The target is a volume per atom of 24.83 Å³ for GaInAs2 (R3m), with a tolerance of 0.07 Å³. The setting varied is the biaxial strain in the (0001) plane. Each run uses PBEsol in GPAW. Only the settings -2, -1, 0, +1 and +2 % were available for the runs.

The first run, at 0 %, gives 25.53 Å³. The result so far is too high. It is known that stretching a crystal usually gives it more volume. The next run therefore uses -2 %. It gives 24.80 Å³. The result falls within the tolerance. In total, the search took two runs. The exact target of 24.83 Å³ would lie at roughly -1.92 %, by interpolation between the runs.